The goal is a Debye temperature of 407 K, within 10 K. The candidates are 8 crystals that contain niobium. We compute them one by one using PET-OMAD-S in UPET. The table below lists the mean nearest-neighbour distance for each candidate. These values come from earlier calculations.

| candidate | structure | mean nearest-neighbour distance (Å) |
|---|---|---|
| Ti2NbVSi4 | Pmmm | 2.53 |
| Ti2Nb3Si3 | P6_3/mcm | 2.58 |
| TaNbSb2 | Cm | 2.77 |
| Ta2Nb2V3N7 | C2/m | 2.07 |
| Ta2NbMoC2 | P3m1 | 2.15 |
| NbCoSb | half-Heusler | 2.56 |
| TiNbSi2Ge2 | F222 | 2.57 |
| LiNbO3 | P4/mbm | 2.05 |

Earlier results for crystals that contain niobium show a trend. Those with a larger mean nearest-neighbour distance mostly have a lower Debye temperature. We use this to guide the choice.

1. First up is TiNbSi2Ge2, which gives 542 K.
2. Above target. We go to TaNbSb2, with its larger mean nearest-neighbour distance of 2.77 Å, and get 303 K.
3. The value is below the target. Next comes a crystal with a smaller mean nearest-neighbour distance: Ti2Nb3Si3, at 2.58 Å. Its result is 408 K.

That is close enough to the target. This crystal is the one, and it took three runs to find.